This search covers 11 crystals that contain antimony. We seek a density of 5.040 g/cm³ within 0.100 g/cm³. Each candidate is calculated in turn with PET-OMat-S+D3(BJ) in UPET. We already know the mean atomic mass of all candidates. The table shows it.

```
candidate       structure  mean atomic mass (u)
Sb4Te3Se3            P2/m                 110.7
Al12BiSb2As3P6         P1                  49.5
CuSbP2Se6           P-31c                  72.1
Ga3SbAs2             P3m1                  80.1
LiLaSb2O7           I-4m2                  45.6
Na2La2SbCl5        I4/mmm                  62.3
Cs2Al2Sb2O7         P-3m1                  51.9
LuY2Ni3Sb3           P3m1                  99.3
Ga4SbAs3           Cmc2_1                  78.2
Al2Ga3Sb5             R3m                  87.2
AlB5SbN5               Cm                  22.7
```

Among crystals that contain antimony, those with a higher mean atomic mass mostly have a higher density, according to earlier results. The search uses this trend.

1. The search begins with Al12BiSb2As3P6, which gives 3.565 g/cm³.
2. Since this is too low, a crystal with a higher mean atomic mass is taken next: CuSbP2Se6, with a mean atomic mass of 72.1 u, which gives 5.114 g/cm³.

This crystal matches the target of 5.040 g/cm³. No further candidates are needed.